Among 10 crystals of four elements, we look for one with a Debye temperature of 175.7 K, to within 5.0 K. Each candidate is calculated in turn with r2SCAN+D3(BJ), using GPAW 26.7.0.

Each candidate's mean atomic mass is known in advance. Here they are.

| candidate | mean atomic mass (u) |
|---|---|
| Mg3HgSe2S2 (P3m1) | 61.9 |
| AlGaInSb3 (P3m1) | 96.1 |
| Zn3HgSe2S2 (P3m1) | 77.3 |
| AlGaSbP (Pmm2) | 62.4 |
| Na2Ag2TeSe (P4mm) | 78.0 |
| AlGaSbAs (Pmm2) | 73.3 |
| Li6IBrCl4 (Cmmm) | 32.5 |
| ZnCd2Te2S (P3m1) | 96.2 |
| Zn4TeSe2S (Pm) | 72.4 |
| GaIn3Sb2P2 (Amm2) | 90.0 |

We are guided by earlier results for crystals of four elements, in which those with a higher mean atomic mass mostly show a lower Debye temperature. The first candidate is AlGaSbP, and its Debye temperature comes out as 358.4 K. Since the value is too high, we pick a candidate with a higher mean atomic mass. That is ZnCd2Te2S, at 96.2 u, which yields 174.1 K. That matches the target of 175.7 K, so this crystal is the one sought.